We looked for the pressure at which the minimum direct gap of Mg2Si (antifluorite) comes to 2.44 eV, allowing a tolerance of 0.01 eV. Each run used G0W0@PBE in VASP. The crystal structures were relaxed beforehand with r2SCAN, a different method from the one used for the values here. Bear in mind that we can only look at 0, 1, 2 and 3 GPa, since those are the settings for which runs can be done here.

The search begins at 3 GPa, which gives 2.56 eV. The first run sat at one end of the available settings and its value came out too high. That leaves only the settings on one side, so the next run uses 2 GPa, which gives 2.55 eV.

The last step went the right way but not far enough, so the next run is at 1 GPa, further on. It gives 2.54 eV. That moved toward the target without reaching it. Going further, to 0 GPa, gives 2.44 eV. This is within the tolerance of the target, so the search stops here after four runs.